The task is to find, among 12 crystals that contain vanadium, a crystal whose formation energy is -1.11 eV/atom within 0.08 eV/atom. We use PBE in VASP 6.6.1 and calculate one candidate after the other. The following table shows the mean nearest-neighbour distance for all candidates, known from earlier calculations.

```
candidate,mean nearest-neighbour distance (Å)
BaV2C2 (P4mm),2.1551
ZrTaV2Si8 (C222),2.5422
VTl2CS (P-6m2),2.5022
TaVFe2O8 (Amm2),1.8156
V2WGe6 (C222),2.6053
Hf2VMoN4 (P4mm),2.1076
VH2 (fluorite),1.8233
NaLuVO4 (I4mm),1.9744
MgVAs2 (P6_3/mmc),2.5970
TiVSi3Ge (C2),2.5283
VMoO5 (I4mm),1.8221
Nb2VN3 (P-62m),2.1421
```

To choose the next candidate, we use a trend seen in earlier results for crystals that contain vanadium: those with a larger mean nearest-neighbour distance mostly have a higher formation energy.

Starting with NaLuVO4, we get a formation energy of -2.60 eV/atom.

We need a higher result, which points to a larger mean nearest-neighbour distance. VTl2CS, with 2.5022 Å, gives 0.29 eV/atom.

A linear estimate gives a mean nearest-neighbour distance of about 2.2465 Å for the target. The nearest remaining candidate is BaV2C2 (2.1551 Å), which gives -0.12 eV/atom.

Too high. Next is Hf2VMoN4, whose mean nearest-neighbour distance is smaller, at 2.1076 Å. Its result is -1.13 eV/atom.

This is within the tolerance, so this crystal is the one we were looking for.